For AlSb (zinc blende), the biaxial strain in the (001) plane is sought at which its mean nearest-neighbour distance comes to 2.686 Å, within 0.002 Å, by means of SCAN calculations performed with VASP 6.6.1. Calculations are available only at 0, +1, +2 and +3 %, so the answer can be given only in terms of these settings.

The first run, at 0 %, gives 2.673 Å. The present value is too low. Given that stretching a crystal usually moves its atoms apart, the appropriate step is towards +1 %, and the run at that setting returned 2.682 Å.

This is closer to the target but still short of it, and the search therefore continues in the same direction at +2 %, which yields 2.692 Å. Since the target of 2.686 Å falls between the results at +1 % and +2 %, two adjacent settings, and neither is within the tolerance, the search concludes without a match. The nearer of the two is +1 %, which gave 2.682 Å, and a linear interpolation suggests that the target would be reached near +1.4 %.